We have 14 crystals of space group C2 and want the one whose density is 4.060 g/cm³, give or take 0.200 g/cm³. Each candidate is calculated separately with PET-OMat-S+D3(BJ) in UPET 0.3.1.

The mean atomic mass of each candidate, known in advance, is listed here.

```
candidate    mean atomic mass (u)
Y2Sc3AlN6                      35
Zr3SiGe2N8                     40
Al5Ga2As7                      57
Hf3Si3N8                       52
MnH4SCl2O                      20
SeS2                           48
Li4IrRuO6                      35
AlB5As3N3                      29
YSc2Al2GaN6                    32
AlB5P3N3                       18
AlGa3Bi2Sb2                   112
Si4GeSnO12                     28
Nb2ZnCdS7                      53
AlB5Sb3N3                      41
```

What helps in picking candidates is that, for crystals of space group C2, earlier results mostly pair a higher mean atomic mass with a higher density. First up is Nb2ZnCdS7, with a density of 3.776 g/cm³. To bring the value up, the next candidate needs a higher mean atomic mass. That is Al5Ga2As7, with 57 u, which gives 4.151 g/cm³. So this crystal is the one, found after two runs.